**Choosing pressure to set the volume per atom of Sc2Al3B3N8 (Pm)**

Question: what pressure gives Sc2Al3B3N8 (Pm) a volume per atom of 9.435 Å³, within 0.020 Å³? The runs below use PBEsol as implemented in VASP 6.6.1. Runs are available at 0, 2, 4 and 8 GPa and at no other settings.

At 2 GPa, the result is 9.335 Å³.

Result so far: too low. It is known that pressure lowers the volume per atom, which points to 0 GPa. That run gives 9.425 Å³. The value is close enough to 9.435 Å³, so I end the search after two runs.